Biaxial strain in the (110) plane as a means of adjusting the minimum direct gap of SrF2 (fluorite)

The question was at which biaxial strain in the (110) plane the minimum direct gap of SrF2 (fluorite) comes to 9.075 eV, within 0.020 eV. We answered it with HSE06@PBE calculations in GPAW. Structural relaxation was carried out earlier with a separate method, PBEsol. Only the settings -1.6, -0.8, 0, +0.8 and +1.6 % can be computed.

We started at 0 % and obtained 9.174 eV. The value was too high, but one run cannot show the direction. We therefore ran a second calculation at -0.8 % and obtained 9.210 eV. Drawing a straight line through the last two results gives about +2.20 % for the target. The closest setting available, +1.6 %, gave 9.040 eV. A linear estimate from the last two runs places the target near +1.11 %. We used the nearest available setting, +0.8 %, and obtained 9.118 eV. The search ends without a suitable setting. The neighbouring settings +0.8 % and +1.6 % bracket the target of 9.075 eV. Both results lie outside the tolerance. The nearer result is 9.040 eV, obtained at +1.6 %. Linear interpolation places the target at about +1.24 %.